# Choice of strain along [1-100] under uniaxial stress to reach a specified transverse strain for LaNi3 (R-3m)

For LaNi3 (R-3m), the strain along [1-100] under uniaxial stress is sought at which the transverse strain equals -0.650 % within 0.070 %. The search uses PBEsol as implemented in VASP. Runs may be carried out at -2, -1, +1 and +2 %, and at no other settings.

The first run, at -2 %, gives 0.748 %.

It is known that a crystal that is stretched in one direction usually shrinks across it. With the present value too high, the search therefore moves to +1 %, which returns -0.357 %.

The last two points, joined by a straight line, meet the target at around +1.8 %. Taking the nearest available setting, +2 %, the result is -0.696 %.

This is within tolerance of the target, so the search ends here.